**Locating a wanted band gap among films with (100) faces that contain nitrogen**

The task is to find, among 12 films with (100) faces that contain nitrogen, a crystal whose band gap lies within 0.1 eV of 0.9 eV. Candidates are calculated one after the other with PBEsol in Quantum ESPRESSO. The following table lists the mean nearest-neighbour distance of each candidate, taken from earlier calculations.

| candidate | crystal structure | film | mean nearest-neighbour distance (Å) |
|---|---|---|---|
| Al4N3F3(100) | C2 | 12.2 Å | 1.86 |
| ZrHfTi4N6(100) | C2/m | 4.6 Å | 2.10 |
| NaN3(100) | C2/m | 14.8 Å | 1.50 |
| Sc2AlN3(100) | Cmc2_1 | 16.0 Å | 1.97 |
| YSc4N5(100) | I4/m | 14.4 Å | 2.15 |
| Ta3WN4(100) | Imm2 | 4.4 Å | 2.09 |
| Sc3InN4(100) | I4/mmm | 6.8 Å | 2.20 |
| GaAlN2(100) | P-4m2 | 4.7 Å | 1.85 |
| LiSiNO(100) | Pca2_1 | 10.4 Å | 1.70 |
| La3Ni2B2N3(100) | I4/mmm | 7.4 Å | 1.95 |
| Al2B3N5(100) | C2 | 6.3 Å | 1.53 |
| Y2Sc2InN5(100) | C2/m | 19.1 Å | 2.19 |

Since earlier results for films with (100) faces that contain nitrogen show that those with a larger mean nearest-neighbour distance mostly have a smaller band gap, the mean nearest-neighbour distance of each candidate offered a guide to where its band gap would lie.

The search starts with Al2B3N5(100), which gives a band gap of 3.3 eV. The result is too high. Turning to a larger mean nearest-neighbour distance, the next candidate is Sc2AlN3(100) (1.97 Å), which gives 0.9 eV. The crystal therefore meets the condition, and no further candidates need to be checked.